### Reaching a wanted density in Zr2NbN3 (P-3m1) by adjusting the biaxial strain in the (11-20) plane

We now ask at which biaxial strain in the (11-20) plane the density of Zr2NbN3 (P-3m1) reaches 7.32 g/cm³, to within 0.02 g/cm³, and we answer this with calculations using PBE in VASP 6.6.1. Here the choice is limited: a run can be performed at 0, +1.2, +2.4 and +3.6 %, and at no other setting.

The first run, at 0 %, gives 7.54 g/cm³. We know that stretching a crystal usually lowers its density. With the current value too high, this points us toward +2.4 %, and the run there gives 7.31 g/cm³. The result therefore lies close enough to the target of 7.32 g/cm³, and we stop after two runs.